Finding the shear strain between [001] and [010] that gives SiGe (Ama2) the wanted minimum direct gap

The goal is to find the shear strain between [001] and [010] at which the minimum direct gap for SiGe (Ama2) comes to 0.23 eV, within 0.02 eV. I ran PBE calculations in GPAW at several settings. Only 0, +1.5, +3 and +4.5 % are available as settings for the runs, so intermediate values can't be checked directly.

The first run, at 0 %, gives 0.41 eV. Since the first run used an extreme setting and its value was too high, the search can only move one way from there. The next run, with +3 %, gave 0.28 eV.

A straight-line fit to the last two runs points to about +4.2 %. The nearest setting is +4.5 %, with a result of 0.20 eV. The target of 0.23 eV falls between the results for +3 % and +4.5 %, two neighbouring settings, yet neither one is close enough. +4.5 % comes nearest at 0.20 eV. Interpolating linearly between them puts the target at roughly +3.9 %.

The table below gathers every run from the steps above, in chronological order.

| strain (%) | minimum direct gap (eV) |
|---|---|
| 0 | 0.41 |
| 3 | 0.28 |
| 4.5 | 0.20 |